The aim was a transverse strain of -0.223 % for Ba2SnPbO6 (P4/mmm), within 0.040 %, by adjusting the strain along [100] under uniaxial stress. All runs were MACE-MPA-0 calculations in MACE. We can run at -1.5, -0.75, +0.75 and +1.5 %, but not at anything in between or beyond those.

To begin with I did a run at +1.5 % and got -0.387 %. Because a crystal that is stretched in one direction usually shrinks across it, a value that is too low tells you which side of the range to search. I therefore went to +0.75 % and got -0.197 %. That falls within the tolerance, so no further runs were needed. Interpolating between the runs, exactly -0.223 % would be reached at about +0.853 %.